The task is to find the pressure at which the lattice parameter c of CaSbCN (R3m) reaches 17.822 Å, within 0.003 Å. Calculations with MACE-MPA-0 in MACE 0.3.16 answer it. Only 0, 0.5, 1 and 1.5 GPa can be used. Other settings are not available for runs.

The first run is at 0 GPa. It gives 17.783 Å.

Run one sat at the edge of the available settings. It came out too low. The remaining candidates all lie on one side. Next is 1 GPa. Its value is 17.820 Å. That is close enough to 17.822 Å. No further runs are needed.